Our question concerns Mg2ZnPd (P4/mmm): which strain along [110] under uniaxial stress yields a volume per atom of 16.723 Å³ within 0.010 Å³? We proceed by running PBE calculations in SIESTA. Calculations are available only at -3, -2, -1 and 0 %, so the answer has to be one of these settings.

Starting at 0 %, we find 16.950 Å³. -2 % is the next choice: the value is too high, and stretching a crystal usually gives it more volume. It yields 16.806 Å³. Fitting a straight line to the last two runs puts the target at about -3.2 %. We take -3 %, as close as we can get, and find 16.724 Å³. We have thus reached 16.723 Å³ within the tolerance, and the search finishes here.

Here, in the order they were made, are all the runs discussed above.

```
strain (%),volume per atom (Å³)
0,16.950
-2,16.806
-3,16.724
```